Using VASP 6.6.1 with r2SCAN+D3(BJ), we search for the strain along [001] under uniaxial stress at which the volume per atom of BeBrCl (Ima2) equals 24.22 Å³, allowing 0.02 Å³. Runs can be performed at -2, -1, 0, +1 and +2 %, but not at any intermediate setting.

Starting at +2 %, we obtain 24.45 Å³. Because stretching a crystal usually gives it more volume, a value that is too high points toward 0 %. That run gives 24.23 Å³. This is within the tolerance, so the search ends here after two runs.